Runs at different values of the biaxial strain in the (001) plane were performed with PBEsol in the unnamed plane-wave code in order to bring the in-plane stress of Cr2GaAuO4 (C2/m) to 4.341 GPa, within 0.500 GPa. Only the settings -2, -1, +1 and +2 % could be sampled in the runs.

A first run at +1 % gives 2.537 GPa.

Because more stretching needs more tensile stress, and the current value is too low, the search was moved to +2 %. There, 4.174 GPa was obtained. The result therefore agrees with the target of 4.341 GPa within the tolerance, so no further runs were made. In total, two runs were required.